The aim is to identify, among 8 crystals of three elements, a crystal whose band gap is 3.59 eV within 0.10 eV. Calculations with rSCAN in VASP 6.6.1 are performed on one candidate at a time. Each candidate's mean atomic mass has been determined previously and is shown below.

| candidate | mean atomic mass (u) |
|---|---|
| K2PdC2 (P-3m1) | 41.7 |
| GaAlN2 (Pmc2_1) | 31.2 |
| TaNbN2 (P-6m2) | 75.5 |
| LiHF2 (R-3m) | 11.5 |
| Cd3Ag2Sn (C2/m) | 111.9 |
| TaWC2 (P4/mmm) | 97.2 |
| CdSiO3 (R-3c) | 37.7 |
| CoRu2W (P4/mmm) | 111.2 |

In crystals of three elements, a higher mean atomic mass has usually been associated with a smaller band gap. This observation, limited to crystals of three elements, guides the order in which candidates are examined. The search begins with LiHF2, for which the calculation gives 9.14 eV. Because this value is above the target, the next calculation concerns TaNbN2, whose mean atomic mass is higher, at 75.5 u. It returns 0.00 eV. Joining the last two results by a straight line indicates a mean atomic mass of roughly 50.4 u for the target. The nearest remaining candidate is K2PdC2 (41.7 u), which gives 1.54 eV. This result is too low, so a crystal with a lower mean atomic mass is taken next: GaAlN2, whose mean atomic mass is 31.2 u. It gives 3.59 eV. Accordingly, this is the crystal sought, and no further candidates need to be examined.